# Al2Cu (antifluorite): biaxial strain in the (001) plane needed for a given density

At which biaxial strain in the (001) plane does the density of Al2Cu (antifluorite) reach 4.365 g/cm³, within 0.010 g/cm³? LDA calculations in SIESTA answer this. Calculations are available only at -3, -2, -1 and 0 %.

Starting at 0 %, the run gives 4.232 g/cm³.

The current result is too low, and stretching a crystal usually lowers its density. The search therefore moves to −2 %. This gives 4.333 g/cm³.

A linear estimate through the last two points gives about −2.6 %, so the next run is at −3 %. It yields 4.383 g/cm³.

Neither −3 % nor −2 %, two neighbouring settings, gives a result within the tolerance, although the target of 4.365 g/cm³ lies between them. Setting −3 % is closer, with 4.383 g/cm³. The target would be reached at about −2.6 % on a straight line between the two.